**Search over pressure for a target minimum direct gap in MgZnO2 (P-4m2)**

Sought here is the pressure that gives MgZnO2 (P-4m2) a minimum direct gap of 4.10 eV within 0.02 eV. The values come from G0W0@PBE in VASP. Geometries come from an earlier relaxation with PBEsol. Sampling is restricted to 0, 4, 8 and 12 GPa, with nothing in between.

The search begins at 0 GPa, with a result of 3.76 eV.

Starting from an extreme setting gave a value that was too low. That leaves settings on one side only, and 8 GPa comes next, with a result of 3.96 eV.

Drawing a straight line through the last two points puts the target near 13.6 GPa, so 12 GPa comes next and gives 4.09 eV.

The target of 4.10 eV is met within the tolerance, and the search is complete after three runs.